**Search over biaxial strain in the (0001) plane for a target volume per atom of Si4SnC5 (P3m1)**

To find the biaxial strain in the (0001) plane giving Si4SnC5 (P3m1) a volume per atom of 10.857 Å³ (tolerance 0.040 Å³), a series of PBEsol calculations was run in CP2K 2026.2. Settings other than -3.6, -2.4, -1.2 and 0 % cannot be run.

At -1.2 %, the calculated value is 11.331 Å³. The last value is too high. Because stretching a crystal usually gives it more volume, the search moves to -2.4 %. The result there is 11.088 Å³.

A straight line through the last two runs reaches the target at about -3.5 %. The nearest available setting is -3.6 %, which gives 10.849 Å³. This meets the target of 10.857 Å³ within the tolerance, and the search stops here.